You vary the biaxial strain in the (001) plane for Ta5Nb5Si6 (I-4) until its mean nearest-neighbour distance comes to 2.5820 Å within 0.0020 Å. The calculations run in VASP with PBE. Only the settings 0, +0.8, +1.6 and +2.4 % are available for runs.

The search begins at 0 %, which gives 2.5720 Å. The current value is too low. From physics we know that stretching a crystal usually moves its atoms apart, so +1.6 % is the sensible next choice. It yields 2.5937 Å. A linear estimate from the last two runs points to about +0.74 %. You take the closest setting, +0.8 %, and get 2.5827 Å. This lies within the tolerance, so the search stops.